### Determination of the strain along [0001] under uniaxial stress at which Si5Ge (P3m1) reaches a target transverse strain

Objective: find the strain along [0001] under uniaxial stress at which the transverse strain of Si5Ge (P3m1) reaches 0.181 % within 0.040 %. Each run is a PET-OMAD-S calculation in UPET. Runs are available only at the following settings: -2, -1, +1 and +2 %.

The initial calculation at +2 % yields -0.403 %. As a crystal that is stretched in one direction usually shrinks across it, a value that is too low indicates on which side to continue. The next run uses +1 % and yields -0.209 %. A straight line through the two most recent results crosses the target at approximately -1.0 %. Calculated at -1 %: 0.205 %. The tolerance is met. No further runs are made.